Band gap of crystals that contain tellurium: search for a set value

Task: among 11 crystals that contain tellurium, find one with a band gap of 1.43 eV (tolerance 0.08 eV). Method: HSE06, in VASP 6.6.1, one candidate per run. Before these calculations, the structures had been relaxed with PBEsol. Each candidate, with its mean atomic mass, which is already known:

| candidate | structure | mean atomic mass (u) |
|---|---|---|
| ZnCd2HgTe4 | Cm | 125 |
| GaAg2BTe2Se2 | C2 | 89 |
| Ba2NbSbTe6 | P-3m1 | 125 |
| HfSiTe | P4/nmm | 111 |
| Ge2BiSb3Te8 | Cm | 124 |
| Zn6Be2TeSeS6 | Pm | 51 |
| Hg5Te2Se2S | R3m | 145 |
| Cd3Te2Se | P-3m1 | 112 |
| Na6Te2ClO8F | Fm-3m | 32 |
| Cu3BiTe4 | Fmm2 | 114 |
| MnZnTe2 | P4/mmm | 94 |

Trend for crystals that contain tellurium from earlier results: higher mean atomic mass, mostly smaller band gap. The candidates are chosen accordingly. The first candidate is Cd3Te2Se. Its band gap: 0.00 eV. Since the last result is too low, the next candidate has a lower mean atomic mass: GaAg2BTe2Se2, at 89 u, giving 1.75 eV. Estimate (straight line, last two results): mean atomic mass of 93 u. Remaining candidate closest to it: MnZnTe2, 94 u. Result: 0.00 eV. The search stops here with no crystal found for the target of 1.43 eV. By the rule of the search and the results so far, the mean atomic mass must lie between 89 u and 94 u, but every untried candidate lies outside this range. The closest result was that of GaAg2BTe2Se2, 1.75 eV. Total: three runs.